# Screening films with (11-20) faces for a target ionisation energy

This section searches 11 films with (11-20) faces for one with an ionisation energy of 4.1 eV, within 0.1 eV, calculating one candidate at a time with r2SCAN in VASP. Geometries come from an earlier relaxation with LDA. For each candidate, earlier calculations provide the band gap:

| candidate | crystal structure | film | band gap (eV) |
|---|---|---|---|
| AlGa4As3P2(11-20) | R3m | 3.9 Å | 1.985 |
| ZnCdPF(11-20) | P-6m2 | 8.1 Å | 1.510 |
| GaInN2(11-20) | – | 8 Å, In at the surface | 1.123 |
| LiBSe2(11-20) | P3m1 | 8.8 Å | 1.585 |
| Pb3TeSeS(11-20) | P3m1 | 8.6 Å | 1.294 |
| AlInAsP(11-20) | R3m | 10.1 Å | 1.133 |
| InSb(11-20) | wurtzite | 11.4 Å | 1.159 |
| NaLuS2(11-20) | R-3m | 7.6 Å | 2.980 |
| Al2AsP(11-20) | P3m1 | 3.9 Å | 2.433 |
| LiZnSb(11-20) | P6_3mc | 8.7 Å | 0.872 |
| MgZn3CdS5(11-20) | R3m | 5.8 Å | 3.109 |

Earlier results for films with (11-20) faces show that those with a larger band gap mostly also have a higher ionisation energy. This guides the choice of candidates. First comes GaInN2(11-20), whose ionisation energy comes out as 5.5 eV. With the value above the target, LiZnSb(11-20) is tried next for its smaller band gap of 0.872 eV. The result is 4.1 eV. This is the crystal that was looked for, and the search ends here.